For Hf8C5 (R-3m), the aim is to locate the share of Hf replaced by Ta at which the lattice parameter a equals 6.279 Å within 0.020 Å. The runs below were done with MACE-MPA-0 in MACE 0.3.16. For this question the available runs cover 0, 12.5, 62.5, 87.5 and 100 % only.

The first run, at 0 %, gives 6.535 Å. Too high at the extreme setting, so the next run moves inward. At 12.5 % the result is 6.487 Å. A straight line through the last two runs reaches the target at about 67 %. The nearest available setting is 62.5 %, which gives 6.343 Å. By a linear estimate from the last two runs, the target should lie near 85 %. Using the closest available setting, 87.5 %, gives 6.267 Å. With this the result falls inside the tolerance, so no further runs are needed.